## Biaxial strain in the (10-10) plane and the mean nearest-neighbour distance of MgCdS2 (P3m1)

We seek the biaxial strain in the (10-10) plane at which MgCdS2 (P3m1) has a mean nearest-neighbour distance of 2.4608 Å, within 0.0010 Å. The answer comes from PBEsol calculations in Quantum ESPRESSO 7.5. Only the settings -1, 0, +1 and +2 % are available for runs.

The first run, at 0 %, gives 2.4693 Å. The value so far is too high. It is known that stretching a crystal usually moves its atoms apart. The next run therefore used -1 % and gave 2.4609 Å. This is within the tolerance, and the search ends.